The task is to find the biaxial strain in the (0001) plane at which CdTe (wurtzite) has a mean nearest-neighbour distance of 2.852 Å, within 0.002 Å. I use PBE in ABINIT 10.8.3 for the calculations. For this exercise, runs are possible at -3, -2, -1 and 0 % only.

I begin with -2 %, which yields 2.840 Å.

With the value too low, I look at what we know: stretching a crystal usually moves its atoms apart. This points me to 0 %, and that run gives 2.867 Å.

Drawing a straight line through the last two results, I expect the target near -1.1 %. I run the closest available setting, -1 %, and get 2.853 Å.

Close enough: the search finishes here, after three runs in total.